The task was to find which of 10 crystals that contain sulfur had a band gap of 0.81 eV, within 0.03 eV. The band gap was calculated with LDA in CP2K 2026.2 for one candidate at a time. The geometries came from an earlier relaxation with r2SCAN.

The known mean atomic mass of each candidate is given below.

```
candidate,structure,mean atomic mass (u)
Zn2SO,Pmc2_1,45
ScBiS2,C2/c,80
CdS,wurtzite,72
CdS,R3m,72
GaInS3,C2/m,56
Zn3Pb3TeS5,P3m1,92
KCSN,Pbcm,24
Al4Cd2S7O,R3m,41
Hg5Se2S3,Cm,126
In2TeS,Fmmm,97
```

Among crystals that contain sulfur, earlier results indicated that the band gap was mostly smaller where the mean atomic mass was higher. The search was guided by this.

1. The calculation for the first candidate, KCSN, gave 3.99 eV.
2. That was too high, so a crystal with a higher mean atomic mass came next: In2TeS, whose mean atomic mass was 97 u. It gave 0.00 eV.
3. Drawing a straight line through the last two results gave a mean atomic mass of about 82 u for the target. We chose ScBiS2, whose mean atomic mass of 80 u was nearest among those left, and obtained 0.00 eV.
4. With the result too low, we chose GaInS3, whose mean atomic mass of 56 u was lower. Its calculation gave 0.36 eV.
5. Because the last result was too low, Zn2SO, with a lower mean atomic mass of 45 u, was calculated next and gave 0.81 eV.

With this result close enough to 0.81 eV, the search among the crystals was complete.